The question here is which thickness of a film with (100) faces gives InTlS2 (I4/mcm) a band gap of 1.61 eV, to within 0.02 eV. Calculations with HSE06@PBE, run in GPAW, are used to answer it. All calculations start from structures that were relaxed earlier with r2SCAN. The possible settings for a run are limited to 3.9, 7.7, 11.6 and 15.5 Å, so the answer has to be found among these values.

Run 1 is made at 3.9 Å. It gives 2.13 eV. The value obtained at the extreme setting used first is too high. This leaves only the settings on one side to be examined, beginning with 11.6 Å, for which the calculation gives 1.67 eV. Since the last step fell short, the search continues in the same direction to 15.5 Å, which gives 1.61 eV. That is within the tolerance, and no further run is needed.